Tuning the mean nearest-neighbour distance of TaMoSe4 (Pmmn) by biaxial strain in the (010) plane

To find the biaxial strain in the (010) plane at which TaMoSe4 (Pmmn) had a mean nearest-neighbour distance of 2.560 Å, within 0.001 Å, a series of PBE+D3(BJ) calculations was run in VASP 6.6.1. The calculations were restricted to the settings -1.5, 0, +1.5 and +3 %, and no other values were accessible.

At 0 %, the first run gave 2.552 Å. At this stage the result was too low. It is known that stretching a crystal usually moves its atoms apart, so the search moved to +3 %. There the value was 2.570 Å. A linear estimate from the last two runs put the target at about +1.3 %, so the next run was made at the nearest available setting, +1.5 %. It gave 2.560 Å. The search was therefore finished, having reached 2.560 Å within the tolerance.